**Strain along [001] under uniaxial stress required for a target minimum direct gap in NaHO (P2_1/m)**

The question here is at which strain along [001] under uniaxial stress the minimum direct gap of NaHO (P2_1/m) reaches 2.954 eV, within 0.006 eV. Calculations with PBEsol in VASP are used to answer it. Calculations can be run only at the following settings: -2.4, -1.2, 0, +1.2 and +2.4 %.

Starting at 0 %, the calculation gives 2.988 eV. The value is above the target. With only one run it is not yet clear which direction lowers it, so the next run is at −2.4 %, which gives 3.073 eV. From the last two runs, a linear estimate places the target near +1.0 %. The run at +1.2 %, the nearest available setting, gives 2.984 eV. A linear estimate from the last two runs puts the target at about +2.4 %. We run the nearest available setting, +2.4 %, and get 2.953 eV. With this result inside the tolerance, the search for 2.954 eV is complete after four runs.